Which pressure brings LaScO3 (I4/mcm) to the target mean nearest-neighbour distance?

This part looks for the pressure that gives LaScO3 (I4/mcm) a mean nearest-neighbour distance of 2.1288 Å, within 0.0020 Å. All runs use PBEsol in Quantum ESPRESSO. The workflow supports runs at 0, 2.5, 5, 7.5 and 10 GPa and at no other settings.

Our first run is at 10 GPa and gives 2.1036 Å. With the value too low at this point, the physics helps: pressure usually brings the atoms closer together. Following that, the next setting is 7.5 GPa, which gave 2.1113 Å. A linear estimate based on the last two runs gives about 1.8 GPa. The closest available choice is 2.5 GPa, which yields 2.1278 Å. That is within the tolerance, so the search stops here.